Finding the biaxial strain in the (0001) plane that gives MgAlInO4 (R3m) a target band gap

Which biaxial strain in the (0001) plane brings the band gap of MgAlInO4 (R3m) to 2.491 eV, within 0.007 eV? The answer is sought with WC in SIESTA. A relaxation with PBEsol preceded these calculations and fixed the structures. Calculations are available only at the following settings: -0.8, 0, +0.8 and +1.6 %.

At −0.8 %, the result is 2.579 eV. Starting at an extreme setting gave a value above the target. The remaining candidates therefore all lie on one side, and 0 % is tried next. The result is 2.535 eV. From the last two runs, a linear estimate gives about +0.80 %. The closest available setting, +0.8 %, yields 2.487 eV. This lies within the tolerance of the target, so the search ends after three runs.

Each run mentioned so far appears in the table below, listed in the order of calculation.

```
strain (%),band gap (eV)
-0.8,2.579
0,2.535
0.8,2.487
```